Among 10 films that contain bromine, we searched for one with an ionisation energy of 6.73 eV to within 0.06 eV. Each candidate was calculated in turn with r2SCAN as implemented in VASP.

Earlier calculations provide the band gap for every candidate. These values are given in the following table.

```
candidate          crystal structure                               film  band gap (eV)
NaBrO3(001)                    P2_13                             13.3 Å           4.99
CaBrCl(110)                     P2/m                             10.6 Å           5.16
CsCdBr3(10-10)              P6_3/mmc                             19.8 Å           3.66
CsAuBr3(100)                  I4/mmm                              3.8 Å           0.73
KAgBr2(10-10)                  P-3m1                              3.7 Å           2.86
BaBr2(001)                      Pnma                              9.9 Å           5.25
Cs2MgCdBr6(10-10)              P-3m1                              6.6 Å           4.18
Si2Ge2Br(0001)                     –  13 Å, H-capped, Br at the surface           0.67
KBrO3(11-20)                     R3m                             14.8 Å           4.42
K2PtBr6(111)                   Fm-3m                             12.2 Å           1.56
```

The search is guided by a trend seen in earlier results for films that contain bromine. In these, a larger band gap is mostly accompanied by a higher ionisation energy. The first calculation, for NaBrO3(001), gave 7.09 eV. Since the value was above the target, we chose a crystal with a smaller band gap. The choice was CsCdBr3(10-10), at 3.66 eV, which gave 6.08 eV. A straight line through the last two results puts the target at a band gap of about 4.52 eV. Of the remaining candidates, KBrO3(11-20) comes nearest, at 4.42 eV, and it gave 6.70 eV. It is therefore the crystal that was looked for. The search required three runs.